At which pressure does the longitudinal speed of sound of ZnS (wurtzite) come to 5.673 km/s, within 0.020 km/s? This is determined with PBEsol in VASP. Computations were restricted to 0, 2.5, 5 and 7.5 GPa.

A first run at 0 GPa gives 5.424 km/s. The first run, at the limit of the available settings, gave too low a value. Only the settings on one side are left, and 5 GPa is tried next: 5.676 km/s. This is within tolerance of the target, and the search ends.